Here 11 crystals that contain gallium are searched for a band gap of 1.62 eV, within 0.07 eV, with one candidate at a time calculated by r2SCAN in VASP. Prior to the calculations, PBEsol was used to relax the crystal structures.

Listed below is the mean atomic mass of every candidate, which is known in advance.

```json
[
  {"candidate": "GaCdSe2Br (P2/m)", "mean atomic mass (u)": 84.0},
  {"candidate": "Ga4SbAsP4 (R3m)", "mean atomic mass (u)": 59.9},
  {"candidate": "GaIn2P3 (Imm2)", "mean atomic mass (u)": 65.4},
  {"candidate": "GaInSbP (Cm)", "mean atomic mass (u)": 84.3},
  {"candidate": "Al2Ga3SbAs4 (R3m)", "mean atomic mass (u)": 68.5},
  {"candidate": "YGaN2 (Pmc2_1)", "mean atomic mass (u)": 46.7},
  {"candidate": "Ga2In3Sb5 (R3m)", "mean atomic mass (u)": 109.3},
  {"candidate": "LiGaO2 (R-3m)", "mean atomic mass (u)": 27.2},
  {"candidate": "GaCuSeO (R3m)", "mean atomic mass (u)": 57.1},
  {"candidate": "GaIn3BiP3 (Pmm2)", "mean atomic mass (u)": 89.5},
  {"candidate": "AlGa4In2P7 (Imm2)", "mean atomic mass (u)": 53.7}
]
```

The choice is guided by earlier results for crystals that contain gallium: in these, a higher mean atomic mass mostly comes with a smaller band gap.

1. Calculated first, GaCuSeO gives 0.00 eV.
2. The value falls short, so the choice falls on a lower mean atomic mass: LiGaO2 (27.2 u) yields 4.81 eV.
3. Taking a straight line through the last two results, a mean atomic mass of about 47.0 u should meet the target. This makes YGaN2, at 46.7 u, the next choice, and it gives 1.61 eV.

The crystal thus meets the target within the tolerance, and the search ended.